A hunt through crystals of two elements for a given maximum zone-centre phonon frequency without LO shift

Among 12 crystals of two elements, we seek one whose maximum zone-centre phonon frequency without LO shift is 158.80 cm⁻¹, within 20.00 cm⁻¹. Calculations with PBEsol in VASP 6.6.1 check the candidates one at a time.

For each candidate, the volume per atom comes from earlier calculations. They are listed here.

```
candidate	volume per atom (Å³)
Co3Pd (Imm2)	11.6
Mn3Si (Cu3Au type)	11.1
ZrRh3 (Cu3Au type)	14.9
CoRu (NiAs type)	12.0
SnTe2 (CdI2 type)	30.1
GeO2 (I4_1/amd)	10.5
ZrIr2 (cubic Laves)	16.5
Fe2Ni (antifluorite)	13.1
CuRu2 (fluorite)	14.5
PtRe (Pmma)	14.6
ScF3 (R-3c)	16.2
VO (Pm-3m)	9.7
```

Earlier results give a useful hint, at least for crystals of two elements. The volumes per atom and maximum zone-centre phonon frequencies without LO shift mostly move in opposite directions. So a candidate with a larger volume per atom likely has a lower maximum zone-centre phonon frequency without LO shift.

We start with Fe2Ni. The result is 274.27 cm⁻¹. To bring the value down, we need a larger volume per atom. ScF3 has 16.2 Å³ and gives 637.26 cm⁻¹. Against expectation, ScF3 moved the value away from the target. The volume per atom is only part of the story. We keep looking. To bring the value down, we need a larger volume per atom. SnTe2 has 30.1 Å³ and gives 146.85 cm⁻¹. That matches the target of 158.80 cm⁻¹. The search ends here, after three runs.